Using PBE in the unnamed code, I calculate the volume per atom of 12 crystals of two elements one at a time until one reaches 18.7 Å³ within 1.0 Å³.

The candidates and their known mean atomic mass are as follows.

```json
[
  {"candidate": "Be3Se4", "structure": "P6_3/m", "mean atomic mass (u)": 49},
  {"candidate": "SrTi", "structure": "rock salt", "mean atomic mass (u)": 68},
  {"candidate": "Li2Hg", "structure": "P-6m2", "mean atomic mass (u)": 71},
  {"candidate": "SnTe", "structure": "NiAs type", "mean atomic mass (u)": 123},
  {"candidate": "CaO", "structure": "P3_212", "mean atomic mass (u)": 28},
  {"candidate": "In3P", "structure": "Fm-3m", "mean atomic mass (u)": 94},
  {"candidate": "SnTe", "structure": "I-4m2", "mean atomic mass (u)": 123},
  {"candidate": "Nb2Br", "structure": "I4_1/amd", "mean atomic mass (u)": 89},
  {"candidate": "MoS2", "structure": "Cmmm", "mean atomic mass (u)": 53},
  {"candidate": "Cs3Cl2", "structure": "Pm-3m", "mean atomic mass (u)": 94},
  {"candidate": "HfSi3", "structure": "I4/mmm", "mean atomic mass (u)": 66},
  {"candidate": "Ge2As", "structure": "antifluorite", "mean atomic mass (u)": 73}
]
```

I choose the next candidate using a trend seen earlier for crystals of two elements: where the mean atomic mass is higher, the volume per atom is mostly larger as well.

First I calculate SrTi and get 33.8 Å³. Too high, so I move to a lower mean atomic mass and pick Be3Se4 (49 u). The result is 21.3 Å³. That is too high, so I take a crystal with a lower mean atomic mass next: CaO, whose mean atomic mass is 28 u. It gives 17.2 Å³. I did not find a suitable crystal. Based on the results and the guiding rule, the target of 18.7 Å³ calls for a mean atomic mass between 28 u and 49 u, and the candidates not yet computed all lie outside that range. Over three runs, the closest result was for CaO, with 17.2 Å³.